**Finding the share of Ge replaced by Si that gives ZrGe3O8 (P2/m) a chosen volume per atom**

At what share of Ge replaced by Si does the volume per atom of ZrGe3O8 (P2/m) reach 10.1 Å³, within 0.1 Å³? We answer this with calculations using MACE-MPA-0 in MACE. Only the following settings are available for runs: 0, 33.3, 66.7 and 100 %.

The run at 0 % comes first and gives 10.6 Å³.

The result at the extreme setting exceeds the target, which leaves settings on a single side. Of these, 33.3 % is the next to run, and it returns 10.1 Å³. This result is close enough to the target of 10.1 Å³, and we stop here after two runs.